**Matching a wanted volume per atom within crystals of space group R-3m**

Among 12 crystals of space group R-3m, the workflow searches for one with a volume per atom of 18.984 Å³ within 0.500 Å³. The volume per atom is obtained from PBEsol calculations in VASP, one candidate at a time.

The following table gives the mean atomic mass of every candidate, which is known in advance.

```
candidate,mean atomic mass (u)
K4HgP2,59.85
AlNi2Cu2,54.29
K3Cu3P2,46.23
HfTiSi2,70.63
Cu2H3BrO3,28.67
HgPbS2,117.98
AlB12C2,12.05
NiCuTe2,94.36
FeIr,124.03
IrRuSi4,67.61
RhPb,155.06
V2AlC,35.22
```

For crystals of space group R-3m, earlier results indicate that the volume per atom is mostly larger where the mean atomic mass is higher. The search uses this to decide which candidate to try.

The first calculation is for IrRuSi4. Its volume per atom comes out as 14.957 Å³. The result is below the target. The search therefore moves to a crystal with a higher mean atomic mass, NiCuTe2 (94.36 u), which gives 18.753 Å³. This crystal is the one that was looked for, so the search ends here.